The goal is a minimum direct gap of 2.826 eV for ZrTiPb2O6 (P4mm), within 0.004 eV. The setting varied is the biaxial strain in the (001) plane. Calculations use PBE in the unnamed code. Runs are possible only at the following settings: -3, -2, -1 and 0 %.

The starting setting is 0 %. The calculated value there is 2.912 eV. An extreme setting was used first. Its result is too high. This leaves the settings on one side only. The workflow selects -2 % from them and obtains 2.854 eV.

Fitting a straight line to the last two runs gives an estimate of -3.0 %. The run is made at -3 %, the nearest available setting. The result is 2.826 eV. The result is close enough to the target. The search finishes after three runs.